**The band gap of crystals that contain carbon and the search for a match**

Among 12 crystals that contain carbon, we seek one whose band gap is 0.824 eV, within 0.100 eV. Calculations with PBE+D3 in GPAW 26.7.0 check the candidates one at a time.

Past calculations have worked out the volume per atom for each of these crystals. The table below collects them.

| candidate | structure | volume per atom (Å³) |
|---|---|---|
| SiPbC2 | P-4m2 | 13.90 |
| LiC | Immm | 11.50 |
| Si4SnC5 | I-4 | 11.40 |
| GeSiC2 | P-4m2 | 11.30 |
| SiC | zinc blende | 10.46 |
| SiSnC2 | P-4m2 | 13.04 |
| SnC | NiAs type | 14.05 |
| Zn5TeC2 | P-62m | 16.46 |
| CeC | rock salt | 17.10 |
| CO2 | P6_222 | 8.18 |
| MgAlHC | P4/mmm | 9.82 |
| SiC | P6_3mc | 10.45 |

Earlier results for crystals that contain carbon show a pattern. Those with a larger volume per atom mostly have a smaller band gap. This guides the choice of the next candidate.

For SiSnC2, the first candidate, the band gap is 1.137 eV.

To bring the value down, we need a larger volume per atom. SiPbC2 has 13.90 Å³ and gives 1.066 eV.

A linear estimate puts the ideal volume per atom at about 16.83 Å³. Among those left, CeC is nearest with 17.10 Å³. It gives 0.000 eV.

A linear estimate points to a volume per atom near 14.63 Å³. The nearest remaining candidate is SnC (NiAs type), with 14.05 Å³. Its result is 0.000 eV.

The search has not found the crystal it was after. Its volume per atom should be between 13.90 Å³ and 14.05 Å³, judging by the results so far and by the rule that steered the search. None of the candidates not yet tried lies there. The nearest result was for SiPbC2, at 1.066 eV.